## Target lattice parameter a for Ga2S3 (Cc): a scan over pressure

At which pressure does Ga2S3 (Cc) have a lattice parameter a of 10.54 Å, to within 0.03 Å? We address this with PBEsol calculations in GPAW. Only the settings 0, 2, 4 and 8 GPa were available for the runs.

The starting point is 0 GPa. It gives 11.15 Å. The value obtained so far is too high. Since pressure usually shortens the lattice parameters, the search moves to 4 GPa. This run gives 10.76 Å. By a linear estimate, the target lies at roughly 6.3 GPa. The run is made at 8 GPa, the nearest available setting. It returns 10.53 Å. The result is within the tolerance. No further runs are needed.

The table below lists all runs described above, in the order in which they were made.

```
pressure (GPa)	a (Å)
0	11.15
4	10.76
8	10.53
```